Tuning the volume per atom of ZrHfSi2O8 (I-4m2) by strain along [001] under uniaxial stress

Which strain along [001] under uniaxial stress brings the volume per atom of ZrHfSi2O8 (I-4m2) to 11.002 Å³, within 0.006 Å³? PET-OMat-S+D3(BJ) calculations in UPET 0.3.1 are made at several settings to find out. Runs are available only at 0, +1, +2 and +3 %.

At 0 %, the first result is 10.918 Å³.
So far the value was too low. The next setting, +1 %, lies on the side indicated by the fact that stretching a crystal usually gives it more volume. Its result was 10.960 Å³.
A linear estimate points to roughly +2.0 %, so the next run is at the nearest setting, +2 %. It gives 11.002 Å³.
The target of 11.002 Å³ is met within the tolerance, and the search is complete.